Our task is to find the strain along [11-20] under uniaxial stress at which MgZnO2 (P-3m1) has a uniaxial stress of −3.66 GPa, within 0.70 GPa. Calculations with rigid-ion Morse, run in LAMMPS, will answer it. The choice is restricted to -2.4, -1.2, +1.2 and +2.4 %, since these are the only settings at which a run can be made.

We begin at −2.4 % and obtain −7.02 GPa. So far the value is too low. Physics gives a clear hint here: more stretching needs more tensile stress. Following that hint, we move to −1.2 % and obtain −3.38 GPa. This result lies within the tolerance, which completes the search.